## Searching among crystals that contain mercury for a target density

Which of the 10 crystals that contain mercury reaches a density of 6.1 g/cm³, within 0.2 g/cm³? The candidates are calculated in turn with r2SCAN, using VASP. The mean atomic mass is already known for each candidate and is listed below.

```
candidate            mean atomic mass (u)
CdHgP4 (F222)                        72.8
Zn2HgO3 (P3m1)                       63.2
MgCdHg2Se4 (Pmm2)                   106.7
AuHg2 (P4/mmm)                      199.4
Cd4HgTe5 (Imm2)                     128.8
Hg3TeSeS (P3m1)                     140.1
Mg2Zn3Cd2HgTe8 (Cm)                 105.7
ZnBeHgTe3 (Cm)                      109.6
GaHg (Aem2)                         135.2
Hg7Te5Se2 (Cm)                      157.1
```

Earlier results for crystals that contain mercury show that those with a higher mean atomic mass mostly have a higher density. This guides the choice of the next candidate.

We begin with Mg2Zn3Cd2HgTe8, which gives 5.4 g/cm³. The value is below the target, which points to a higher mean atomic mass. Accordingly, ZnBeHgTe3 (mean atomic mass 109.6 u) is calculated and gives 6.4 g/cm³. This is too high, so a crystal with a lower mean atomic mass is chosen next: MgCdHg2Se4, with a mean atomic mass of 106.7 u. It gives 6.2 g/cm³. Since this is within the tolerance, this crystal is the one that was looked for.